## Dependence of the maximum zone-centre vibration frequency of ZnCd3Te4 (P-43m) on share of Te replaced by Se

At which share of Te replaced by Se does ZnCd3Te4 (P-43m) attain a maximum zone-centre vibration frequency of 193.4 cm⁻¹, within 2.0 cm⁻¹? The question was addressed by a series of LDA calculations in the unnamed code. No settings other than 0, 25, 50, 75 and 100 % are accessible in the calculations.

An initial calculation at 0 % resulted in 173.5 cm⁻¹.

A value that was too low was obtained with the first run, which used an extreme setting. Settings on one side only are left to be tried. 25 % was run next and yielded 189.6 cm⁻¹.

The change was in the right direction but insufficient, and 75 % was therefore tried next, yielding 199.2 cm⁻¹.

A straight line through the last two runs reaches the target at about 45 %. The nearest available setting, 50 %, gave 194.7 cm⁻¹.

The target of 193.4 cm⁻¹ is thereby met within the tolerance, and the search was stopped.